At which pressure does the minimum direct gap of SrTi2PbO6 (P4mm) come to 1.81 eV, within a tolerance of 0.02 eV? This is established through calculations with PBE using CP2K 2026.2. Only the settings 0, 2.5, 5 and 7.5 GPa are accessible to calculation.

The search begins at 5 GPa, where the result is 1.97 eV. The value exceeds the target, but one run gives no indication of the direction to take. A second run at 2.5 GPa gives 2.06 eV. According to a linear estimate from the last two runs, the target lies at about 9.4 GPa. The calculation is carried out at 7.5 GPa, the nearest available setting, and produces 1.80 eV. This value lies within the tolerance, and the search concludes.